To find which of 11 crystals with the rock-salt structure has an effective hole mass of 1.501 mₑ within 0.050 mₑ, I calculated the effective hole mass for one candidate at a time with r2SCAN in the unnamed code.

Previous calculations have already provided the band gap of all candidates, as shown here:

| candidate | band gap (eV) |
|---|---|
| MgSe | 2.478 |
| NaH | 4.401 |
| SrO | 3.799 |
| MgTe | 0.995 |
| MgO | 5.684 |
| BaO | 2.377 |
| CaSe | 2.518 |
| CaTe | 1.960 |
| RbBr | 4.888 |
| AlN | 5.521 |
| CaO | 4.198 |

For crystals with the rock-salt structure, previous results suggest that the band gap and the effective hole mass tend to rise together. So a candidate with a larger band gap is likely to have a larger effective hole mass as well.

For MgTe, the first one tried, the effective hole mass is 0.336 mₑ.

That is too low, so the next candidate should have a larger band gap: RbBr, with 4.888 eV. It gives 1.531 mₑ.

So this crystal is the one, found after two runs.